Our question: at what biaxial strain in the (0001) plane does the density of Cu6PtIr3 (P-6m2) reach 14.703 g/cm³, within 0.040 g/cm³? We answer it with PET-OMAD-S calculations in UPET. Keep in mind that we cannot pick any setting we like. Runs exist for -2.4, -1.2, 0, +1.2 and +2.4 % and nothing else.

First try: 0 %. This gives 14.895 g/cm³.

So far the value is too high. Since stretching a crystal usually lowers its density, the search moves to +1.2 %. That run gives 14.681 g/cm³.

The result lies within the tolerance. The search is over after two runs.